Which of 13 crystals of space group Pm that contain nitrogen has a band gap of 2.51 eV, within 0.10 eV? To find out, we calculate the band gap of one candidate after another with PBEsol in GPAW. Structural relaxation had been done separately, with PBE, prior to the calculations reported here.

To guide the choice, the table below gives the known mean atomic mass of every candidate.

```
candidate    mean atomic mass (u)
Al2Ga2P3N                    37.5
ZrSi5N8                      24.6
HfGe2N4                      54.3
Ti3Si3N8                     24.3
Si2Ge3SnN8                   36.1
Y3Al3In2N8                   43.1
Zr3Si3N8                     33.6
ScAlGa2N4                    33.4
Si2GeSn3N8                   42.6
Al2GaInP2N2                  41.1
Hf3Si3N8                     52.3
Hf4Ti2C3N3                   74.0
Si3Ge3N8                     29.6
```

In earlier results for crystals of space group Pm that contain nitrogen, crystals with a higher mean atomic mass were mostly found to have a smaller band gap. This is taken into account when selecting the next candidate.

The first candidate is Hf4Ti2C3N3, and its band gap comes out as 0.00 eV.

Since the value is too low, the next candidate is Al2GaInP2N2, with a lower mean atomic mass of 41.1 u. Its result is 0.00 eV.

To bring the value up, we go to a lower mean atomic mass. The candidate ZrSi5N8, at 24.6 u, gives 2.50 eV.

It matches the target of 2.51 eV within the tolerance, and the search stops after three runs.